The effective electron mass of 12 crystals that contain molybdenum is calculated one candidate at a time, with r2SCAN in the unnamed plane-wave code, until one reaches 0.869 mₑ within 0.070 mₑ. The band gap of each candidate, known from earlier calculations, is listed below.

| candidate | structure | band gap (eV) |
|---|---|---|
| CsInMoS4 | F-43m | 0.966 |
| SrMoTeO6 | P312 | 1.159 |
| W3MoS12 | P4 | 1.099 |
| W3MoSe12 | P4 | 0.668 |
| W3MoO12 | P4 | 1.150 |
| CsLiMoS4 | F-43m | 1.808 |
| CsAgMoS4 | F-43m | 2.066 |
| K2TiMoO6 | Amm2 | 1.118 |
| MoSeO6 | Cmmm | 0.515 |
| WMoO6 | P42_12 | 0.845 |
| Ga2MoO6 | P4_2/mnm | 1.007 |
| ZnMoO4 | I4_1/a | 2.090 |

The choice is guided by earlier results for crystals that contain molybdenum: a larger band gap usually comes with a larger effective electron mass. The first candidate is CsLiMoS4, with an effective electron mass of 3.149 mₑ. The value lies above the target, so MoSeO6 is chosen for its smaller band gap, 0.515 eV. It yields 0.403 mₑ. Following a linear estimate, the target should lie at a band gap of about 0.734 eV. No remaining crystal is closer to this than W3MoSe12, at 0.668 eV. Its result is 0.835 mₑ. That is close enough to the target, and this crystal is the one looked for.